### Lattice parameter c of Si3Ge2 (Cm) as a function of share of Ge replaced by C

For Si3Ge2 (Cm), the share of Ge replaced by C is to be found at which the lattice parameter c equals 9.61 Å to within 0.06 Å. The question is answered by calculations with PBEsol, using GPAW 26.7.0. No settings other than 0, 25, 50 and 75 % were considered in the calculations.

The search is started at 25 %, where 9.22 Å is obtained. As the value is too low and a single run gives no direction, a further run at 50 % is required. It gives 8.76 Å. By a linear estimate from the last two runs, the target lies at about 4 %. The run is made at the nearest available setting, 0 %, and gives 9.58 Å. This value lies within the tolerance, so the search was concluded after three runs.